At what share of Zn replaced by Mg does the static permittivity of ZnS (zinc blende) reach 8.64, to within 0.10? In this example we answer that question with PBE calculations in VASP. Each calculation has to use one of the settings listed here: 0, 25, 50, 75 and 100 %.

Starting at 75 %, we obtain 7.35. This is below the target. To see which way to move, we need a second run, so we try 50 % and get 8.01. Fitting a straight line to the last two runs puts the target at about 26 %. Running at the nearest available setting, 25 %, we obtain 8.67. This lies within the tolerance, so the search is finished after three runs.